Searching crystals of space group P3m1 for a target elastic constant C11

Among 10 crystals of space group P3m1, the aim is to find one whose elastic constant C11 equals 343.9 GPa to within 7.0 GPa. Candidates are calculated one after another with r2SCAN in the unnamed code.

The following table reports the mean nearest-neighbour distance of each candidate from earlier calculations.

```
candidate    mean nearest-neighbour distance (Å)
Ta2VMoC2                                  2.1231
ZnCd3Te2Se2                               2.6498
Y3Sc2InP6                                 2.7457
MgSnN2                                    2.0449
TaNbMoP3                                  2.4983
Al3CuAg                                   2.5023
MgGeN2                                    1.8717
TiMoGe                                    2.6084
MgSiN2                                    1.7782
NbMoSi                                    2.4998
```

Among crystals of space group P3m1, a larger mean nearest-neighbour distance mostly goes with a smaller value of elastic constant C11, according to earlier results. The search makes use of this. The first candidate is Ta2VMoC2, with an elastic constant C11 of 483.7 GPa. Too high a value calls for a larger mean nearest-neighbour distance, so Al3CuAg (2.5023 Å) follows. It gives 174.5 GPa. This result is too low, so the next candidate has a smaller mean nearest-neighbour distance: TaNbMoP3, with 2.4983 Å. It gives 315.5 GPa. No untried candidate has a mean nearest-neighbour distance between 2.1231 Å and 2.4983 Å, which is the range that the guiding rule and the results so far indicate for the wanted crystal. The search therefore stops at this point. Its closest result was the value of 315.5 GPa for TaNbMoP3.